**Finding the pressure that gives AlGaIn2S6 (P-6m2) a target lattice parameter c**

For AlGaIn2S6 (P-6m2), the pressure is varied until the lattice parameter c comes to 15.44 Å within 0.01 Å. Runs use GPAW with PBE. Runs are possible only at 0, 0.5, 1 and 2 GPa.

Starting at 0 GPa, the result is 15.47 Å. The value is too high, and pressure usually shortens the lattice parameters. The next setting is therefore 0.5 GPa, with a result of 15.44 Å. This meets the target 15.44 Å within the tolerance. The search ends here, after two runs.